# Crystals that contain phosphorus screened for a given mean nearest-neighbour distance

The task was to find which of 11 crystals that contain phosphorus had a mean nearest-neighbour distance of 2.198 Å, within 0.020 Å. The mean nearest-neighbour distance was calculated with optB88-vdW in CP2K 2026.2 for one candidate at a time.

The mean atomic mass of each candidate was already known and is listed below.

```
candidate          mean atomic mass (u)
B4Sb2PN (R3m)                      41.5
ScPS4 (I-4)                        34.0
GaP (NiAs type)                    50.3
V6As5P (P-62m)                     59.3
Al3InAs2P2 (P3m1)                  50.9
SnPTe3 (C2/m)                     106.5
P2Se5 (Fdd2)                       65.3
TaCr2WP4 (Amm2)                    74.1
SrP6 (Pm-3m)                       39.1
In7Sb2P5 (R3m)                     85.9
GaIn3SbAs2P (Pm)                   89.6
```

We used a trend seen in earlier results for crystals that contain phosphorus: a higher mean atomic mass mostly went with a larger mean nearest-neighbour distance.

1. B4Sb2PN was taken first, and its mean nearest-neighbour distance came out at 1.940 Å.
2. With the result too low, we chose P2Se5, whose mean atomic mass of 65.3 u was higher. Its calculation gave 2.207 Å.

This crystal met the requirement, and no further candidates were checked.